Finding a crystal with a set maximum zone-centre phonon frequency without LO shift among crystals of four elements

Which of 11 crystals of four elements has a maximum zone-centre phonon frequency without LO shift of 1108.38 cm⁻¹, within 20.00 cm⁻¹? Candidates are calculated one at a time, using PET-OMat-S in UPET 0.3.1.

The table lists the mean nearest-neighbour distance for each candidate. The values come from earlier calculations.

```
candidate    structure  mean nearest-neighbour distance (Å)
Cd3HgSeS3         P3m1                                2.590
HfVIr2O8          C222                                1.971
ScAl4BN6          P3m1                                1.836
AlIn2AsN2         P3m1                                2.151
Hf2MoCN2          Imm2                                2.202
LiIn2AgTe4         I-4                                2.800
Li2HfMoO6           R3                                1.959
Ga6BSb4As3         R3m                                2.475
Nb3Co3SiGe2      P-62m                                2.467
GaGeBiTe4        I-4m2                                2.863
WSiGe2O8          Cmm2                                1.866
```

For crystals of four elements, mean nearest-neighbour distance and maximum zone-centre phonon frequency without LO shift tend to move in opposite directions. Earlier results show a larger mean nearest-neighbour distance mostly paired with a lower maximum zone-centre phonon frequency without LO shift. This steers the choice.

AlIn2AsN2 is calculated first. It gives 553.96 cm⁻¹. The result is too low. Next is ScAl4BN6, with a smaller mean nearest-neighbour distance (1.836 Å). It gives 1107.43 cm⁻¹. This is the crystal that was looked for. The search took two runs.